Searching crystals of four elements for a given effective electron mass

Which of these 9 crystals of four elements has an effective electron mass of 0.319 mₑ? We accept anything within 0.010 mₑ and check candidates one by one with PBEsol calculations in SIESTA. One thing to keep in mind is that the structures were relaxed with HSE06 before these calculations were done.

Earlier calculations give us the minimum direct gap of every candidate, as listed here:

| candidate | minimum direct gap (eV) |
|---|---|
| Al4Sb2AsP (Cm) | 1.01 |
| Sc2In2P3F3 (C2) | 0.55 |
| BaSnPbO4 (Cmc2_1) | 2.96 |
| BaCaSnO4 (Cmc2_1) | 2.75 |
| MgZn2CdS4 (I-42m) | 2.10 |
| MgAg2SiTe4 (I-4) | 0.97 |
| GaAg2BS4 (I-4) | 1.89 |
| ScTaPb2O6 (P2_1/c) | 2.52 |
| Zn4CdSe3S2 (R3m) | 1.31 |

For crystals of four elements, earlier results suggest that a larger minimum direct gap mostly goes with a larger effective electron mass. That tells us which candidate to try.

Starting with GaAg2BS4, the effective electron mass is 0.197 mₑ. This is below the target. The next crystal is BaCaSnO4, whose minimum direct gap of 2.75 eV is larger. It gives 0.415 mₑ. The linear estimate from the last two results is a minimum direct gap of about 2.37 eV. We take ScTaPb2O6 (2.52 eV), the closest one left, and get 0.325 mₑ. We can stop here. ScTaPb2O6 comes out at 0.325 mₑ, which is on target, after three runs.